Setting the density of Zr3HfO8 (P-42m) by variation of share of Zr replaced by Sn

For Zr3HfO8 (P-42m), the share of Zr replaced by Sn is varied until the density comes to 6.889 g/cm³ within 0.040 g/cm³. Method: SevenNet-0, program: SevenNet. Calculations can be carried out at 0, 33.3, 66.7 and 100 % and at no other settings.

Starting at 100 %, a value of 7.756 g/cm³ is found. 33.3 % was chosen next, because the first run, made at one end of the range, had given a value that was too high and left settings on only one side. It gave 7.257 g/cm³. Further in the same direction, at 0 %, a value of 6.907 g/cm³ is found. This meets the target of 6.889 g/cm³ within the tolerance. No further runs were made.